The aim is to find, among 11 carbon interstitials, one with a defect formation energy of 0.93 eV, within 0.20 eV. We calculate the defect formation energy for one candidate at a time with PBEsol in Quantum ESPRESSO 7.5. The maximum shift of a host atom of every candidate is already known from earlier calculations:

```
candidate,crystal structure,defect,max. shift of a host atom (Å)
NbMo2CN2,P-6m2,"C interstitial, cell of 25 atoms",0.7
MoB2,P6/mmm,"C interstitial, cell of 25 atoms",0.4
Zr2CN,P4/mmm,"C interstitial, cell of 33 atoms",0.3
TiNb2Al9,C2/m,"C interstitial, cell of 37 atoms",0.1
Cu,fcc,"C interstitial, cell of 28 atoms",0.1
Ti3CN2,P-3m1,"C interstitial, cell of 25 atoms",0.6
TiO2,P4_2/mnm,"C interstitial, cell of 25 atoms",1.4
Zn7Mo,Fm-3m,"C interstitial, cell of 33 atoms",0.2
Si8GeC7,Cm,"C interstitial, cell of 33 atoms",0.3
Zr6CN5,P-3m1,"C interstitial, cell of 37 atoms",0.6
MnNi3,Cu3Au type,"C interstitial, cell of 33 atoms",0.1
```

The choice is guided by earlier results for carbon interstitials, where the defect formation energy is mostly higher when the maximum shift of a host atom is larger.

The search begins with the C interstitial in TiO2, at 4.94 eV. Since that is too high, we pick the C interstitial in Ti3CN2, whose maximum shift of a host atom is smaller at 0.6 Å. Its result is 5.82 eV. That went the wrong way: the C interstitial in Ti3CN2 is further from the target, which shows that the maximum shift of a host atom doesn't decide everything. We carry on. Since that is too high, we pick the C interstitial in TiNb2Al9, whose maximum shift of a host atom is smaller at 0.1 Å. Its result is 0.81 eV. This is the crystal the search was after, found after three runs.